The question here is which of 11 films that contain silicon has a work function of 5.2 eV to within 0.1 eV. We calculate the work function candidate by candidate with PBEsol, using Quantum ESPRESSO.

We start from the mean nearest-neighbour distance values of the candidates, which earlier calculations have already provided.

| candidate | crystal structure | film | mean nearest-neighbour distance (Å) |
|---|---|---|---|
| ScVSi2(010) | Pmc2_1 | 15.1 Å | 2.47 |
| PdSi(001) | P2_13 | 9.7 Å | 2.47 |
| NiIrSi2(110) | Pmm2 | 8.9 Å | 2.33 |
| Ni3Pt2Si4(111) | – | 9 Å, Pt at the surface | 2.26 |
| HfMoSi(010) | Pnma | 6.9 Å | 2.55 |
| ZrTiSi2(010) | – | 8 Å, Zr at the surface | 2.63 |
| WSiGe(100) | I4mm | 6.5 Å | 2.57 |
| NiRuSi2(100) | P2_1 | 9.1 Å | 2.33 |
| WMo2Si2Ge4(001) | C2/m | 6.2 Å | 2.58 |
| TiSiGe(010) | C2/c | 16.7 Å | 2.55 |
| YTaBe2Si2(11-20) | P-3m1 | 5.6 Å | 2.39 |

In earlier results for films that contain silicon, candidates with a larger mean nearest-neighbour distance mostly had a smaller work function, so we let the mean nearest-neighbour distance steer the search.

The first candidate is PdSi(001), with a work function of 4.7 eV.

Since the value is too low, the next candidate should have a smaller mean nearest-neighbour distance. We chose YTaBe2Si2(11-20), with 2.39 Å, and found 4.4 eV.

YTaBe2Si2(11-20) does not follow the rule of thumb: its result lies further from the target, so the mean nearest-neighbour distance is not the whole story. The search continues. Being below the target, this calls for a candidate with a smaller mean nearest-neighbour distance. Ni3Pt2Si4(111), at 2.26 Å, gives 5.2 eV.

The result falls within the tolerance, so this is the crystal the search was after.